The task: find the strain along [0001] under uniaxial stress at which Co2Ni2RuSi10 (R3m) has a mean nearest-neighbour distance of 2.299 Å, to within 0.001 Å. We compute with r2SCAN in VASP 6.6.1. Runs are possible at -1.2, 0, +1.2 and +2.4 %, and at no other setting.

We begin with 0 %. The result is 2.302 Å. The current result is too high. We use the fact that stretching a crystal usually moves its atoms apart and choose -1.2 % as the next setting. This run gives 2.299 Å. The result meets the target 2.299 Å within the tolerance, and we stop here after two runs.